The question for HfO2 (Pca2_1) is at which strain along [010] under uniaxial stress its density reaches 10.452 g/cm³, within 0.005 g/cm³. We answer it with PET-MAD-S 1.6 calculations in UPET 0.3.1. Keep in mind that the calculations can only be done at -2.4, -1.6, -0.8 and 0 %.

We start at -0.8 % and get 10.490 g/cm³.

So far the result is too high. We know that stretching a crystal usually lowers its density, so that points to 0 % as the next setting. It gives 10.454 g/cm³. That result is within the tolerance, which wraps up the search after two runs.